The task is to bring the strain normal to the plane of SiC (R3m) to 0.29 %, within 0.07 %, by changing the biaxial strain in the (11-20) plane. Each run is a PET-OMat-S calculation in UPET. The available settings are -2, -1, +1 and +2 %. Runs at any other setting are not possible.

The first run, at +2 %, gives -0.54 %.
From physics we know that a crystal that is stretched in a plane usually gets thinner across it. The current value is too low, so we move to -1 %. The result is 0.34 %.
This is close enough to 0.29 %. The search ends after two runs.